The aim here is to find at which biaxial strain in its plane the film height of Ti4Te3SeS4 (single layer) comes to 3.16 Å, within 0.01 Å. I answer this with PET-OMAD-S calculations in UPET. Calculations can be carried out only at the following settings: 0, +1.2, +2.4 and +4.8 %.

I began at 0 % and obtained 3.20 Å.

Starting from an extreme setting gave a value that was too high. With every remaining setting on one side, +1.2 % was tried next, and the result was 3.16 Å.

With 3.16 Å at +1.2 %, the target of 3.16 Å is met after two runs in total.